In this section I look among 12 crystals that contain indium for one whose mean nearest-neighbour distance is 1.8657 Å, to within 0.0300 Å. Each candidate was calculated in turn with PBEsol, using VASP.

I list here the mean atomic mass of the candidates, a quantity already available for all of them.

| candidate | mean atomic mass (u) |
|---|---|
| InCdAsS (R3m) | 84 |
| YSc2InN4 (R-3m) | 44 |
| Sc3Ga2In2AsN8 (Pm) | 43 |
| Al3InAsP3 (Cm) | 45 |
| In2CuS4 (spinel) | 60 |
| AlInAsP (Pmn2_1) | 62 |
| AlInSbP (Cm) | 74 |
| AlIn2BN4 (P3m1) | 40 |
| Al2Ga2InP5 (R3m) | 46 |
| InGeB (P6_3/mmc) | 66 |
| Al2InSi3C3N3 (P31m) | 28 |
| YGaInAs3 (C2/m) | 83 |

In earlier results for crystals that contain indium, the mean atomic mass and the mean nearest-neighbour distance have mostly risen together, a higher mean atomic mass going with a larger mean nearest-neighbour distance. I follow this trend in picking the next candidate.

The first candidate is Sc3Ga2In2AsN8, with a mean nearest-neighbour distance of 2.0278 Å.

The result is above the target. Moving to a lower mean atomic mass, I took Al2InSi3C3N3, at 28 u, which gives 1.8660 Å.

I stop here, since this crystal meets the target of 1.8657 Å.